Finding the biaxial strain in the (0001) plane that gives InBP2 (R3m) the wanted strain normal to the plane

For InBP2 (R3m), the task is to tune the biaxial strain in the (0001) plane until the strain normal to the plane is −0.5 % to within 0.1 %. The calculations were done with PBE in GPAW 26.7.0. Only -2, -1, +1 and +2 % are available as settings for the runs, so intermediate values can't be checked directly.

At −2 %, the first calculation comes out at 0.9 %. The value so far is too high. Since a crystal that is stretched in a plane usually gets thinner across it, the next setting to try is −1 %, which gave 0.4 %. A straight line through the last two runs hits the target at about +0.8 %. The nearest setting available is +1 %, which gives −0.4 %. This one is inside the tolerance, which ends the search.